Looking through silicon-doped crystals that contain nitrogen for a given substitution energy

We look among 13 silicon-doped crystals that contain nitrogen for one with a substitution energy of 3.358 eV, within 0.200 eV. The substitution energy is calculated with PET-OMAD-S in UPET 0.3.1, one candidate after another. For each candidate, the change in volume per atom is already known from earlier calculations, and we list it below.

| candidate | crystal structure | defect | change in volume (%) |
|---|---|---|---|
| B4PN3 | Pmm2 | Si-doped, cell of 32 atoms | -0.131 |
| TiW3C2N2 | P3m1 | Si-doped, cell of 32 atoms | 3.140 |
| Ti4Al2CN | P-3m1 | Si-doped, cell of 32 atoms | -1.038 |
| Sc2GaInN4 | P3m1 | Si-doped, cell of 32 atoms | -1.029 |
| AlGa2N3 | R3 | Si-doped, cell of 48 atoms | -0.840 |
| GaAlN2 | P3m1 | Si-doped, cell of 36 atoms | -1.221 |
| ZrTiCN | R3m | Si-doped, cell of 28 atoms | 3.945 |
| Ga2InN3 | I-4m2 | Si-doped, +2% biaxial strain in the (001) plane, cell of 30 atoms | -0.873 |
| Sc5InN6 | C2/m | Si-doped, cell of 24 atoms | 6.268 |
| Al2Ga2AsPN2 | P2 | Si-doped, cell of 32 atoms | 0.281 |
| Zr8C3N5 | Cm | Si-doped, cell of 48 atoms | 2.094 |
| Hf2Ti2CN3 | P4/mmm | Si-doped, cell of 32 atoms | 3.499 |
| Sc3Ga2InN6 | Cm | Si-doped, cell of 24 atoms | -1.833 |

For silicon-doped crystals that contain nitrogen, earlier results indicate that the substitution energy is mostly higher where the change in volume per atom is larger. The choice of candidates follows this trend. The search opens with Si-doped Zr8C3N5, which gives 3.121 eV. Since the value is too low, we choose Si-doped TiW3C2N2, which has a larger change in volume per atom of 3.140 %. The calculation yields 3.258 eV. The result agrees with the target within the tolerance, so the search ends with this crystal.